For AlGaO3 (Cm), which biaxial strain in the (001) plane brings the minimum direct gap to 3.046 eV, within 0.030 eV? We calculate it with PBEsol, using VASP. Only -1, 0, +1 and +2 % are possible settings for a run here.

At 0 % the result is 3.299 eV. Too high, and with a single point the direction is unclear. A second run at +2 % gives 2.988 eV. The target lies between the results at 0 % and +2 %, so we try +1 % in between. It gives 3.153 eV. The target 3.046 eV falls between the results for +1 % and +2 %, which sit next to each other in the list of settings. Both miss the tolerance. The best we can do is +2 %, with 2.988 eV. Interpolating linearly, the target would be hit at about +1.6 %.